Searching among crystals that contain indium for a chosen volume per atom

The search covers 13 crystals that contain indium, with the goal of a volume per atom of 23.6 Å³ within 0.7 Å³. One candidate at a time is calculated with PBEsol, run in the unnamed code.

For all candidates, the mean atomic mass is known in advance, as shown below.

| candidate | structure | mean atomic mass (u) |
|---|---|---|
| InSbS4 | Cmmm | 60.8 |
| InAlSb2 | Pmc2_1 | 96.3 |
| Al4In2BiAs4P | P3m1 | 73.1 |
| AlGaIn2Te4 | I222 | 104.6 |
| AlIn2SbN2 | Pm | 67.7 |
| In2Co3Pd3Sb2 | Pmm2 | 96.9 |
| AlIn2AsP2 | P3m1 | 65.6 |
| Li2La2GaIn11 | Fmm2 | 101.5 |
| In2CdSiO6 | R-3 | 46.6 |
| AlGa2In3Sb6 | C222 | 103.5 |
| Ga6In2As5N3 | Pm | 66.5 |
| Ba4Mg2In2Si3Ge | Fmm2 | 82.0 |
| Y3InO6 | Pc | 47.8 |

The search is guided by a trend seen in earlier results for crystals that contain indium, where a higher mean atomic mass mostly comes with a larger volume per atom.

The first calculation, for AlGa2In3Sb6, yields a volume per atom of 31.6 Å³.

To bring the value down toward the target, we move to a lower mean atomic mass with Ba4Mg2In2Si3Ge, whose mean atomic mass is 82.0 u. Its result is 29.8 Å³.

As the result exceeds the target, we turn to a crystal with a lower mean atomic mass, namely AlIn2AsP2 (65.6 u), which yields 24.5 Å³.

A straight line through the last two results puts the target at a mean atomic mass of about 62.8 u. Of the candidates left, InSbS4 (60.8 u) comes nearest, and it gave 23.4 Å³.

Its result matches the target of 23.6 Å³ within the tolerance, so the search stops after four runs with this crystal.